The Fermi velocity of HfWSiC (R3m) as the biaxial strain in the (0001) plane is varied

In this exercise we ask at which biaxial strain in the (0001) plane the Fermi velocity of HfWSiC (R3m) reaches 3.996 ×10⁵ m/s, within 0.010 ×10⁵ m/s. We answer the question with PBEsol calculations in ABINIT 10.8.3. Keep in mind that runs are available only at -3, -2, -1 and 0 %, so the answer has to be one of these values.

As a starting point we take 0 %, and the result is 3.909 ×10⁵ m/s. Run one took an extreme setting and fell short. Settings on one side are all that is left. Trying -2 % gives 4.077 ×10⁵ m/s.

A linear estimate from the last two runs puts the target at roughly -1.0 %. The nearest setting available is -1 %, which gives 3.990 ×10⁵ m/s. This lies within the tolerance of the target, so the search ends here.

Taken together, the calculations above make up the following list of runs, given in chronological order.

| strain (%) | mean Fermi velocity (×10⁵ m/s) |
|---|---|
| 0 | 3.909 |
| -2 | 4.077 |
| -1 | 3.990 |